The task is to pick out, from 13 crystals that contain neodymium, a crystal whose volume per atom is 21.9 Å³ within 1.0 Å³. Each candidate is calculated in turn with PBEsol, using VASP. The table below gives the known mean atomic mass of each candidate.

| candidate | structure | mean atomic mass (u) |
|---|---|---|
| NdGaO3 | Pnma | 52.39 |
| NdPO4 | P6_222 | 39.87 |
| NdH3C3O6 | R3m | 21.48 |
| RbNdTe2 | R-3m | 121.23 |
| Nd2HgSiO6 | P4/mmm | 61.31 |
| NdCdAu | P6_3/mmc | 151.21 |
| Nd2FeNiO6 | P4/mmm | 49.90 |
| KNdTe2 | R-3m | 109.63 |
| NdAl4Co | Pmma | 51.85 |
| NdAl2Ni | Cmcm | 64.22 |
| CsNdTe2 | R-3m | 133.09 |
| Li3Nd2Ag | R-3m | 69.53 |
| NdMn2Si2 | I4/mmm | 62.06 |

What helps here is that, for crystals that contain neodymium, earlier results show a higher mean atomic mass mostly going with a larger volume per atom. I picked candidates on that basis.

1. Starting with KNdTe2, the result was 36.3 Å³.
2. The result lies above the target. The next candidate was NdAl4Co, with a lower mean atomic mass of 51.85 u, and it gave 17.1 Å³.
3. A linear estimate from the last two results points to a mean atomic mass of about 66.29 u. I took NdAl2Ni, the nearest of those left with 64.22 u, and got 18.2 Å³.
4. Too low, so the search moved to a higher mean atomic mass. The next candidate, Li3Nd2Ag with 69.53 u, gave 22.1 Å³.

That matches the target of 21.9 Å³ within the tolerance, so this is the crystal I was looking for. It took four runs to find it.